**Finding a crystal with a set band gap among films that contain lead**

Of 12 films that contain lead, we looked for one with a band gap of 1.383 eV to within 0.080 eV, calculating the band gap with PBE in Quantum ESPRESSO for one candidate at a time.

Values of mean nearest-neighbour distance for all candidates were already available from earlier calculations:

```
candidate,crystal structure,film,mean nearest-neighbour distance (Å)
PbS(110),rock salt,8.5 Å,2.756
Pb5Te2Se3(100),C2/m,19.4 Å,3.019
PtRhPb4(110),Cmme,10.1 Å,2.817
Mg2Pb(111),antifluorite,12.0 Å,2.935
Ti9SnPb2(0001),–,"7 Å, Pb at the surface",2.875
Pb4SeS3(10-10),R-3m,4.9 Å,2.777
Sc2Pb(10-10),P6_3/mmc,4.4 Å,3.028
MgPb3(11-20),P-6m2,7.0 Å,3.165
PbSbBrO2(100),I4mm,7.9 Å,2.342
PbSO3(010),P2_1/m,5.4 Å,1.721
Pb3Te2S(10-10),P-3m1,7.8 Å,2.949
BaSn2PbO6(100),I-42m,5.8 Å,2.117
```

Among films that contain lead, earlier results had shown that the band gap was mostly smaller where the mean nearest-neighbour distance was larger. We used this to pick candidates.

1. The first candidate was Mg2Pb(111), with a band gap of 0.000 eV.
2. To bring the value up, we picked PbSbBrO2(100), with a smaller mean nearest-neighbour distance of 2.342 Å, and obtained 1.933 eV.
3. Too high: the next choice was PbS(110), whose mean nearest-neighbour distance was larger at 2.756 Å. The result was 1.391 eV.

The target of 1.383 eV was met by PbS(110), which gave 1.391 eV.